**A target effective hole mass among crystals that contain sulfur**

Target: an effective hole mass of 0.69 mₑ, within 0.05 mₑ, among 10 crystals that contain sulfur. Candidates are computed in turn with LDA in GPAW. All crystal structures had been relaxed with another method, PBE, before these runs. Earlier calculations give the minimum direct gap of each candidate:

\begin{tabular}{lr}
\hline
candidate & minimum direct gap (eV) \\
\hline
ZnCd4HgS6 (Cm) & 0.546 \\
Mg2TeS (P-4m2) & 1.569 \\
NaH6SO6F (R3) & 4.486 \\
Be3HgS4 (P3m1) & 0.836 \\
ScCuS2 (I-42d) & 1.352 \\
ZnCd2Se2S (I-4m2) & 0.499 \\
Mg3Se2S (P3m1) & 2.260 \\
Cu3TeS3Cl (R3m) & 0.843 \\
AlCuS2 (I-42d) & 1.464 \\
Zn2TeS (P-4m2) & 0.690 \\
\hline
\end{tabular}

Since a larger minimum direct gap has mostly meant a larger effective hole mass for crystals that contain sulfur in earlier results, the next candidate is picked by its minimum direct gap.

The first candidate, Zn2TeS, gives 0.19 mₑ. Since the result falls short of the target, the next candidate is chosen with a larger minimum direct gap. This is Cu3TeS3Cl, with a minimum direct gap of 0.843 eV, and its calculation yields 0.86 mₑ. This is too high. The next candidate should have a smaller minimum direct gap. Be3HgS4, at 0.836 eV, gives 0.62 mₑ. Outcome: none. By the search rule and the results so far, the minimum direct gap should lie between 0.836 eV and 0.843 eV. No remaining candidate has a minimum direct gap in that interval. The nearest value came from Be3HgS4 (0.62 mₑ).